**The strain along [001] under uniaxial stress at which AlGaIn2Sb4 (P-4m2) reaches a chosen mean nearest-neighbour distance**

The task is to find the strain along [001] under uniaxial stress at which the mean nearest-neighbour distance of AlGaIn2Sb4 (P-4m2) reaches 2.7206 Å, within 0.0005 Å. We answer it with r2SCAN calculations in GPAW 26.7.0. Here the available settings are 0, +1, +2 and +3 %, and results exist for no others.

At 0 %, the first run gives a value of 2.7148 Å. The result up to now is too low. It is known that stretching a crystal usually moves its atoms apart, so the setting should be changed in that sense, and we therefore try +1 %, obtaining 2.7177 Å.

Drawing a straight line through the last two results, we expect the target near +2.0 %. We therefore run at +2 %, the closest available setting, and obtain 2.7209 Å. This is within the tolerance, so the search ends here after three runs.